# Adjusting pressure to reach a target mean nearest-neighbour distance for SrLi4TeC (R3m)

I want the pressure that brings the mean nearest-neighbour distance of SrLi4TeC (R3m) to 2.358 Å, within 0.006 Å, and I find it through PBE calculations in VASP. Only the following settings can be used for a run: 0, 3, 6 and 9 GPa.

The run at 9 GPa comes first and gives 2.326 Å. At this point the result was too low. It is known that pressure usually brings the atoms closer together, so the next run used 3 GPa and gave 2.399 Å. A straight line through the last two runs reaches the target at about 6.4 GPa. The nearest available setting is 6 GPa, which gives 2.360 Å. The search is complete after three runs, as the result falls within the tolerance.